The aim is the share of Hg replaced by Cd at which the volume per atom of HgTe (zinc blende) comes to 35.21 Å³, within 0.02 Å³. The runs use PET-MAD-S 1.6 in UPET. Calculations are available only at 0, 25, 50, 75 and 100 %.

The first run, at 75 %, gives 35.29 Å³. The value lies above the target. With one point the direction is unknown, so a second run follows at 25 %, giving 35.47 Å³. A straight line through the last two runs reaches the target at about 97 %. The nearest available setting, 100 %, gives 35.21 Å³. This is within the tolerance, so the search ends.

For reference, the full set of runs follows in chronological order.

\begin{tabular}{lr}
\hline
share replaced (\%) & volume per atom (Å³) \\
\hline
75 & 35.29 \\
25 & 35.47 \\
100 & 35.21 \\
\hline
\end{tabular}